Which of these 9 crystals of space group P-42m has an effective electron mass of 1.8 mₑ, within 0.1 mₑ? We calculate the effective electron mass for one candidate at a time, using LAK in VASP 6.6.1. Before we start, it helps to look at the band gap of each candidate. These values come from earlier calculations:

| candidate | band gap (eV) |
|---|---|
| In4SbAsP2 | 0.342 |
| ZrHf2SiO8 | 4.350 |
| Ga4SbAs2P | 0.657 |
| Ga4Sb2AsP | 0.415 |
| LiTaCu2S4 | 2.102 |
| LiTaCu2Te4 | 1.281 |
| LiTaCu2Se4 | 1.760 |
| Li2VCuS4 | 1.543 |
| ZrHf2TiO8 | 3.885 |

To choose well, we use what earlier results show for crystals of space group P-42m, namely that a larger band gap mostly comes with a larger effective electron mass. First we calculate ZrHf2SiO8 and get an effective electron mass of 2.4 mₑ. Since the result is too high, the next candidate should have a smaller band gap. We take ZrHf2TiO8 (3.885 eV) and get 2.2 mₑ. We are above the target, which points to a smaller band gap. The next candidate is LiTaCu2S4, with a band gap of 2.102 eV, and it gives 1.1 mₑ. This search ends without finding the crystal we wanted. According to the results so far and the rule we used to choose candidates, its band gap should lie between 2.102 eV and 3.885 eV. None of the untried candidates has a band gap in that range. Over all three runs, the closest result was the one for ZrHf2TiO8, at 2.2 mₑ.